### The density of states near the Fermi level of crystals of space group P4/mmm: a search for a target value

There are 9 crystals of space group P4/mmm to choose from. The aim is a density of states near the Fermi level of 0.79 states/eV per atom, within 0.02 states/eV per atom. Candidates are calculated one after the other with r2SCAN+rVV10 in VASP. A prior relaxation with r2SCAN provided the crystal structures.

The mean atomic mass requires no new calculation. The table shows it for every candidate.

```
candidate  mean atomic mass (u)
Ba2ZrRuO6                 56.29
Nb2CuRu                   87.61
Ca2ZrRuO6                 36.84
KLaNb2O6                  45.98
KCu4Se3                   66.27
Sr2ZrRuO6                 46.35
TiNbCo6                   61.80
TaNbRu2                  119.00
BaSrRu2O6                 52.31
```

We draw on earlier results for crystals of space group P4/mmm. In these, a higher mean atomic mass usually comes with a higher density of states near the Fermi level. The search is guided accordingly. A first calculation, for Ca2ZrRuO6, gives a density of states near the Fermi level of 0.20 states/eV per atom. Too low. We move to a higher mean atomic mass and select Nb2CuRu, with 87.61 u. There the value is 0.74 states/eV per atom. The result lies below the target. We therefore turn to a crystal with a higher mean atomic mass: TaNbRu2, at 119.00 u. Its value is 0.80 states/eV per atom. With this result the target is met. The search ends here.